Searching among crystals of space group Pmc2_1 for a prescribed mean nearest-neighbour distance

This section follows a search among 11 crystals of space group Pmc2_1 for a mean nearest-neighbour distance of 2.454 Å, within 0.020 Å, in which the candidates are calculated one at a time with MACE-MPA-0 in MACE 0.3.16.

The candidates are listed below together with their mean atomic mass, which is known already.

```
candidate   mean atomic mass (u)
CoNiSiGe                   54.59
LiTeH                      45.18
BiSbTe3                   142.71
TaNbAg2S6                  68.20
ZrVSi2                     49.58
FeNiB2                     34.04
ScNbB2                     39.87
ScBN2                      20.95
CoCuSi2                    44.66
Ti2NiPtSi2                 67.61
ZnCdSeS                    72.21
```

The candidates are chosen with a rule drawn from earlier results for crystals of space group Pmc2_1, in which those with a higher mean atomic mass have mostly shown a larger mean nearest-neighbour distance.

The search starts with FeNiB2, and the result is 1.947 Å.

Being too low, this points towards a higher mean atomic mass. The candidate ZnCdSeS, with a mean atomic mass of 72.21 u, gives 2.466 Å.

This is the crystal that was sought, and the search ends here.